This section traces a search for the pressure at which the mean nearest-neighbour distance of Pb (fcc) equals 3.464 Å, within 0.004 Å, based on PBEsol calculations performed in Quantum ESPRESSO. Calculations are available only at the following settings: 0, 1, 2 and 4 GPa.

Starting at 4 GPa, the result is 3.406 Å. The current value is too low, and the physics offers a clear guide here: pressure usually brings the atoms closer together. Following this, the search turns to 1 GPa, where the value is 3.463 Å. The value falls within the tolerance, and the search stops here, having used two runs.